## Screening of crystals with the rock-salt structure for a specified volume per atom

We require a crystal, from 12 crystals with the rock-salt structure, whose volume per atom is 33.03 Å³ (tolerance 0.70 Å³). Each candidate is calculated in turn with VASP 6.6.1 at the LDA level.

Known values of mean atomic mass for the candidates are as follows.

\begin{tabular}{lr}
\hline
candidate & mean atomic mass (u) \\
\hline
LaSb & 130 \\
ZrS & 62 \\
NbN & 53 \\
SnAs & 97 \\
TiH & 24 \\
ZrC & 52 \\
LaP & 85 \\
YTe & 108 \\
InSb & 118 \\
FeO & 36 \\
CeN & 77 \\
WC & 98 \\
\hline
\end{tabular}

Earlier results for crystals with the rock-salt structure show that those with a higher mean atomic mass mostly have a larger volume per atom. This guides the choice of candidates. We began with ZrS, which gives 16.97 Å³. Next comes LaSb, chosen for its higher mean atomic mass of 130 u because the last result was too low, and it yields 32.81 Å³. This crystal fits the target, and the search stops here.